This search looks for the isotropic strain that gives VPbO3 (P4mm) a shortest interatomic distance of 1.701 Å, to within 0.004 Å. Each run is a PBE calculation in the unnamed plane-wave code. The possible settings are -5.7, -1.25, -1.13, 0, +0.19 and +3.8 %. Values between them were not calculated.

A first calculation at +0.19 % yields 1.649 Å.

The value is below the target. The direction is not yet known, so a second run follows at -1.13 %. The result is 1.658 Å.

The last two runs define a straight line. It meets the target at about -7.44 %. The next run is at -5.7 %, the nearest setting. The result is 1.704 Å.

The value is within the tolerance of the target, so the search stopped.